Using UPET 0.3.1 with PET-MAD-S 1.6, the search determines the biaxial strain in the (001) plane at which the volume per atom of SrSe (rock salt) equals 31.8 Å³, within a tolerance of 0.1 Å³. The available settings are 0, +1, +2 and +3 %, and runs at any other setting are not possible.

Starting at 0 %, the workflow obtains 30.8 Å³. It is known that stretching a crystal usually gives it more volume. With the value so far too low, the workflow continues on the side this indicates and calculates +2 %, which yields 31.9 Å³.

With this, the target of 31.8 Å³ is met within the tolerance, and no further runs are needed. An interpolation between the calculated points places the exact value of 31.8 Å³ at about +1.82 %.